Here's the question: at which pressure does the maximum zone-centre phonon frequency without LO shift of PbS (rock salt) reach 72.13 cm⁻¹, to within 3.00 cm⁻¹? We answer it with PBE calculations in GPAW. Our options for the calculation are 0, 1.5, 3 and 6 GPa. Any answer has to be one of these.

Our first run is at 6 GPa, and it returns 104.26 cm⁻¹. Look at where we started: an end of the range, and the value was already too high. Only one direction is left, so we go to 1.5 GPa, which gives 61.73 cm⁻¹. Drawing a straight line through these two points, the target falls at roughly 2.6 GPa. We go to 3 GPa, the closest setting we can use, and get 79.02 cm⁻¹. No available setting works. The target of 72.13 cm⁻¹ lies between the results for 1.5 GPa and 3 GPa, two neighbouring settings, yet both miss the tolerance. Of the two, 3 GPa is closest with 79.02 cm⁻¹. Drawing a line between them, we would hit the target near 2.4 GPa.